At which biaxial strain in the (100) plane does the band gap of CsPbBr2Cl (P4/mmm) reach 2.990 eV, to within 0.010 eV? Calculations with PBEsol0 in PySCF 2.15.1 answer this. The structures used here were relaxed in advance at the r2SCAN level. Calculations are limited to -1.6, -0.8, 0, +0.8 and +1.6 %.

The first run, at 0 %, gives 3.201 eV. Too high. The direction is not yet known, so a second run is made at +0.8 %. It gives 3.220 eV.

Further from the target than before. Reversing direction, the run at -1.6 % gives 2.983 eV. That is within the tolerance, so the search ends here. Interpolated between runs, the value would be exactly 2.990 eV at about -1.549 %.